# A search among crystals that contain tungsten for a chosen minimum direct gap

We look among 12 crystals that contain tungsten for one with a minimum direct gap of 1.569 eV, within 0.040 eV. The minimum direct gap is calculated with r2SCAN+rVV10 in VASP, one candidate after another. The following table gives the volume per atom for each candidate. All values come from earlier calculations.

| candidate | structure | volume per atom (Å³) |
|---|---|---|
| W4TeSe5S2 | P3m1 | 20.5 |
| WTe2 | P6_3/mmc | 25.7 |
| W2Te3S | Cm | 24.5 |
| WMo3Te8 | Imm2 | 25.8 |
| WSi2 | P6_222 | 13.3 |
| W2Se3S | Cm | 20.1 |
| WMo3Te7Se | P3m1 | 25.1 |
| MgHgW2O8 | P2 | 12.0 |
| WTeSe | R3m | 23.1 |
| HfWO5 | I4mm | 19.1 |
| ZrWO5 | I4mm | 19.5 |
| WO3 | P-42_1m | 13.9 |

We know from earlier results that, within crystals that contain tungsten, a larger volume per atom usually comes with a smaller minimum direct gap, and we let this guide the choice.

1. Starting with WTeSe, we obtain a minimum direct gap of 1.470 eV.
2. Too low. Following the rule of thumb, we move to a smaller volume per atom and calculate W4TeSe5S2 (20.5 Å³), which gives 0.470 eV.
3. For W4TeSe5S2 the value has moved the wrong way, although the volume per atom suggested otherwise. This is a reminder that the volume per atom is only a rough guide, and the search continues. Since the value is too low, we choose MgHgW2O8, which has a smaller volume per atom of 12.0 Å³. The calculation yields 2.987 eV.
4. To bring the value down, the next candidate is W2Se3S, with a larger volume per atom, namely 20.1 Å³. Its result is 1.570 eV.

This crystal therefore meets the target of 1.569 eV within the tolerance, and the search ends after four runs.